# The mean nearest-neighbour distance of Ge3Sn (P-6m2) as a function of biaxial strain in the (0001) plane

At which biaxial strain in the (0001) plane does Ge3Sn (P-6m2) have a mean nearest-neighbour distance of 2.5002 Å, within 0.0010 Å? Calculations with r2SCAN in GPAW provide the answer. The calculations can only be run at the following settings: -2, -1, 0, +1 and +2 %.

At -1 %, the starting point, the result is 2.4914 Å. As stretching a crystal usually moves its atoms apart, and the present value is too low, the search moves towards 0 %. With this setting we obtain 2.4973 Å. The change was in the right direction, yet too small. Going further, to +1 %, gives 2.5035 Å. At this point the target of 2.5002 Å is bracketed by the neighbouring settings 0 % and +1 %, yet both results still miss the tolerance. The closest result belongs to 0 %, namely 2.4973 Å. If we join the two results by a straight line, it crosses the target at about +0.5 %.